We search 13 crystals of two elements for a volume per atom of 22.26 Å³, within 0.60 Å³. Each candidate is calculated in turn with r2SCAN+rVV10 in the unnamed code.

For each candidate, the mean atomic mass is known in advance. The values are:

| candidate | structure | mean atomic mass (u) |
|---|---|---|
| InNi | CsCl type | 87 |
| CuPd | CsCl type | 85 |
| InS | R3m | 73 |
| LiF2 | Cmce | 15 |
| CoSi | P2_13 | 44 |
| Ge3Sn | P-4m2 | 84 |
| CrN | I4/mmm | 33 |
| AlRu5 | P-6m2 | 89 |
| VNi2 | Immm | 56 |
| GaSe | P6_3mc | 74 |
| Si7Sn3 | R3m | 55 |
| TiC | rock salt | 30 |
| MoO3 | P4/ncc | 36 |

The choice is guided by earlier results for crystals of two elements. In these, the volume per atom is mostly larger where the mean atomic mass is higher. A first calculation on InS gives 26.32 Å³. This is too high. A crystal with a lower mean atomic mass is next: Si7Sn3, with 55 u. It gives 24.08 Å³. Too high. Next is CoSi, whose mean atomic mass is lower at 44 u. The result is 10.46 Å³. Result: none found. The search rule and the data collected place the mean atomic mass of the wanted crystal between 44 u and 55 u. Every candidate not yet tried lies outside this range. The closest value was Si7Sn3's, at 24.08 Å³.